This section searches 11 crystals of space group Pmm2 that contain platinum for one whose density of states near the Fermi level equals 0.703 states/eV per atom, allowing a deviation of 0.040 states/eV per atom. Each candidate is calculated separately in VASP 6.6.1 with PBEsol.

Previous calculations have established the mean nearest-neighbour distance of each candidate. The table below presents these values.

| candidate | mean nearest-neighbour distance (Å) |
|---|---|
| Zn3Ga2Pt3 | 2.6353 |
| Fe2Ni3PdPt2 | 2.5557 |
| MnNi6Pt | 2.4853 |
| MnCo2Ni4Pt | 2.4785 |
| Zn3Pt3Sb2 | 2.6268 |
| Zn3Pt3Bi2 | 2.6246 |
| Fe2Ni4PdPt | 2.5035 |
| Fe2CoPt2Ir3 | 2.6097 |
| Zn3Pt3As2 | 2.6014 |
| Al4Ni2PtIr | 2.4931 |
| Cu5AgPtIr | 2.5182 |

Among crystals of space group Pmm2 that contain platinum, a larger mean nearest-neighbour distance has generally been found to accompany a lower density of states near the Fermi level in earlier results. The selection of candidates is guided accordingly.

The calculation for Fe2CoPt2Ir3, taken first, gives 1.076 states/eV per atom. The result is above the target, which points to a crystal with a larger mean nearest-neighbour distance. For Zn3Ga2Pt3, with a mean nearest-neighbour distance of 2.6353 Å, the value obtained is 0.319 states/eV per atom. Drawing a straight line through the two most recent results, the target corresponds to a mean nearest-neighbour distance of roughly 2.6223 Å. Among the candidates left, Zn3Pt3Bi2, with 2.6246 Å, lies closest, and its calculation gives 0.402 states/eV per atom. None of the untried candidates has a mean nearest-neighbour distance between 2.6097 Å and 2.6246 Å, which is the range that the results and the guiding rule indicate for the wanted crystal. The search is therefore closed without a result. The nearest value obtained was 0.402 states/eV per atom, for Zn3Pt3Bi2.